Question: which of the 12 films with (11-20) faces reaches a surface energy of 1.0 J/m², within 0.1 J/m²? It is answered by calculating one candidate at a time with PBEsol in GPAW. The mean nearest-neighbour distance of each candidate is known from earlier calculations:

\begin{tabular}{lrrr}
\hline
candidate & crystal structure & film & mean nearest-neighbour distance (Å) \\
\hline
WSiC2(11-20) & R3m & 9.3 Å & 1.8976 \\
GaAlAs2(11-20) & R3m & 6.0 Å & 2.4532 \\
CaSiGe(11-20) & R3m & 11.7 Å & 2.6084 \\
TiNb4AlC2(11-20) & P-6m2 & 7.7 Å & 2.2774 \\
TiRh(11-20) & R-3m & 10.2 Å & 2.5661 \\
SiPbC2(11-20) & R3m & 5.1 Å & 1.8602 \\
SrAl2GaAs(11-20) & P3m1 & 4.2 Å & 2.6378 \\
Nb2AlC(11-20) & P6\_3/mmc & 7.7 Å & 2.2768 \\
LiGaGe(11-20) & P6\_3mc & 4.2 Å & 2.5350 \\
AlGeP(11-20) & P3m1 & 7.8 Å & 2.3610 \\
YSc(11-20) & WC type & 10.3 Å & 3.2334 \\
SrZrBi2(11-20) & R-3m & 6.5 Å & 3.0317 \\
\hline
\end{tabular}

Earlier results for films with (11-20) faces show that those with a larger mean nearest-neighbour distance mostly have a lower surface energy. This guides the choice of the next candidate.

The search begins with TiRh(11-20), which gives 2.0 J/m².

That is too high, so a crystal with a larger mean nearest-neighbour distance comes next: SrZrBi2(11-20), with a mean nearest-neighbour distance of 3.0317 Å. It gives 0.8 J/m².

That is too low, so a crystal with a smaller mean nearest-neighbour distance comes next: SrAl2GaAs(11-20), with a mean nearest-neighbour distance of 2.6378 Å. It gives 0.7 J/m².

The result for SrAl2GaAs(11-20) moved away from the target, against the rule of thumb, so mean nearest-neighbour distance is not all that counts. The search continues. Since the value is too low, the search moves to a smaller mean nearest-neighbour distance. The choice is CaSiGe(11-20) (2.6084 Å), which gives 1.0 J/m².

Here the crystal meets the target of 1.0 J/m², and no further candidates need checking.